Using VASP 6.6.1 with r2SCAN, we search for the biaxial strain in the (001) plane at which the band gap of ZrHfSiGeO8 (I-4m2) equals 5.058 eV, allowing 0.020 eV. We used structures previously relaxed at the PBE level. Runs can be performed at 0, +1.2, +2.4 and +3.6 %, but not at any intermediate setting.

The first calculation, at 0 %, yields 5.150 eV. The first run used an end setting of the range and gave a value that is too high, so only settings on one side remain. We therefore continue with +1.2 %, which gives 5.054 eV. The result falls within the tolerance, and no further runs are needed.